# Setting the biaxial strain in the (110) plane to reach a target minimum direct gap in Sr2TaGaO6 (Fm-3m)

Using PBEsol in VASP, we searched for the biaxial strain in the (110) plane at which Sr2TaGaO6 (Fm-3m) has a minimum direct gap of 3.84 eV, within 0.01 eV. Only 0, +1, +2 and +3 % are available as settings for the runs.

The run at 0 % gives 3.93 eV.
Since the first run used an extreme setting and came out too high, the search could only continue in one direction. +2 % was next and gave 3.74 eV.
From a straight line through the last two results, the target lies at about +0.9 %. At +1 %, the closest setting, the value is 3.84 eV.
This is within the tolerance, and the search ends.